A crystal with the wanted band gap among crystals that contain germanium

Question: which of 11 crystals that contain germanium has a band gap of 0.789 eV, within 0.090 eV? The band gap is calculated for one candidate at a time, with HSEsol in VASP 6.6.1. All calculations start from structures relaxed with HSE06. Already available for all candidates is the mean atomic mass:

| candidate | structure | mean atomic mass (u) |
|---|---|---|
| ZnBeGeSnP4 | Ama2 | 49 |
| ZnBeGeSnP4 | I-4 | 49 |
| ZrGeO3 | cubic perovskite | 42 |
| GeSn4Te5 | I4 | 119 |
| GeSnO3 | cubic perovskite | 48 |
| Nb4Co4SiGe3 | P-43m | 71 |
| HfGeO3 | cubic perovskite | 60 |
| Si3GeC2 | Cmc2_1 | 30 |
| GeC | P6_3mc | 42 |
| Sc2GeTe4 | I-4m2 | 96 |
| GeSiO3 | cubic perovskite | 30 |

Guide for the choice: in earlier results for crystals that contain germanium, a higher mean atomic mass mostly comes with a smaller band gap.

1. First candidate: GeSnO3, with a band gap of 2.959 eV.
2. The result is above target. Next comes Sc2GeTe4, whose mean atomic mass is higher at 96 u, and it gives 0.766 eV.

That matches. Search done after two runs.